Using VASP and PBEsol, we search for the thickness of a film with (11-20) faces at which NiAg (WC type) reaches a surface energy of 1.45 J/m² within 0.01 J/m². Calculations are available only at the following settings: 4, 5.4, 6.7 and 8.1 Å.

We begin at 6.7 Å and obtain 1.39 J/m². This is too low. With one point we cannot tell which way to go, so a second run is made at 4 Å. It gives 1.53 J/m².

The target lies between the results at 4 Å and 6.7 Å, so we try 5.4 Å, which lies between them. It gives 1.45 J/m². Since this result is within the tolerance of the target, no further run is needed.